Calculations with PBEsol in VASP 6.6.1 are used to find out at which pressure the mean nearest-neighbour distance of MnSe (NiAs type) equals 2.521 Å, within 0.010 Å. Only the following settings are available for runs: 0, 4, 8 and 16 GPa.

The run at 0 GPa comes first and gives 2.594 Å.

Here pressure usually brings the atoms closer together. With the value so far too high, that places the next run at 4 GPa, and the result there is 2.525 Å.

That is within the tolerance, and the search is complete.